### Search among crystals of two elements for a target density

The question is which of 10 crystals of two elements has a density of 5.98 g/cm³, within 0.20 g/cm³. The density is calculated with MS2 in GPAW 26.7.0, one candidate at a time. The mean atomic mass is available for all candidates. The table shows it.

```
candidate  structure  mean atomic mass (u)
MoSe2       P6_3/mmc                  84.6
SnO2          rutile                  50.2
SiC         wurtzite                  20.0
MoTe2       P6_3/mmc                 117.0
TaSe2      CdI2 type                 113.0
TiSe2      CdI2 type                  68.6
ZnS         wurtzite                  48.7
AlN         wurtzite                  20.5
GaP         wurtzite                  50.3
SnSe2      CdI2 type                  92.2
```

For crystals of two elements, earlier results link the mean atomic mass to the density. A higher mean atomic mass mostly means a higher density. Candidates are chosen accordingly. The first calculation is for AlN. The result is 3.26 g/cm³. The result falls short. The search moves to a higher mean atomic mass. The candidate is TiSe2, at 68.6 u. The result is 5.06 g/cm³. The last two results define a straight line. It reaches the target near a mean atomic mass of 93.2 u. SnSe2 is the nearest candidate left, at 92.2 u. It gives 5.46 g/cm³. Too low. The next pick is TaSe2, whose mean atomic mass is higher, at 113.0 u. It gives 8.37 g/cm³. After four runs, the search is closed without a result. By the guiding rule and the values obtained, the wanted crystal should have a mean atomic mass between 92.2 u and 113.0 u. No remaining candidate has a mean atomic mass in that range. The nearest value came from SnSe2, at 5.46 g/cm³.